**On the strain along [0001] under uniaxial stress needed for a given band gap in Mg3GaInO6 (R3m)**

The question here is the strain along [0001] under uniaxial stress at which Mg3GaInO6 (R3m) attains a band gap of 2.03 eV, within 0.02 eV, and it is answered by calculations with PBEsol in VASP 6.6.1. Runs could be performed at -4.5, -3, -1.5 and 0 % and at no other settings.

A first calculation at −1.5 % gives 2.09 eV. With the result too high and no direction yet known, a second run is made at −4.5 %, giving 1.89 eV. A straight line through the last two runs reaches the target at about −2.4 %. The nearest available setting is −3 %, which gives 2.00 eV. For the neighbouring settings −3 % and −1.5 %, the results fall on either side of 2.03 eV and both lie outside the tolerance. −3 % is the closer, with 2.00 eV. A straight line between the two results meets the target at about −2.5 %.

The runs described above are collected in the table below, in the order in which they were carried out.

```
strain (%)  band gap (eV)
−1.5                 2.09
−4.5                 1.89
−3                   2.00
```